**Identification of a crystal with a prescribed band gap among crystals that contain nitrogen**

The task is to identify which of 11 crystals that contain nitrogen has a band gap of 5.48 eV within 0.09 eV. Candidates are calculated one after another with PBE, using GPAW 26.7.0. The crystal structures were relaxed beforehand with PBEsol. Known values of the mean atomic mass are collected for every candidate in the table below.

```
candidate           mean atomic mass (u)
SrTe2C2N2 (C2/c)                      56
Sc2AlBN4 (Pm)                         23
Ti2SeN2 (Cmc2_1)                      41
GaInAsN (R3m)                         68
ZrMoN2 (P-3m1)                        54
Sr6GaN5 (P6_3/mcm)                    55
Sn2N (I4_1/amd)                       84
LiSiNO (Pca2_1)                       16
Mg2SiSnN4 (I-4)                       31
YGa2InN4 (P2/m)                       50
Nb2CN (P-6m2)                         53
```

In earlier results for crystals that contain nitrogen, the mean atomic mass and the band gap mostly change in opposite directions. This relation, limited to crystals that contain nitrogen, served as a guide in the search.

A first calculation is performed for YGa2InN4 and yields a band gap of 0.30 eV.

As the value falls short of the target, a candidate with a lower mean atomic mass is chosen, namely LiSiNO (16 u), which yields 5.51 eV.

This is within the tolerance of the target, 5.48 eV, and this crystal is therefore identified as the one sought. The search ended after two runs.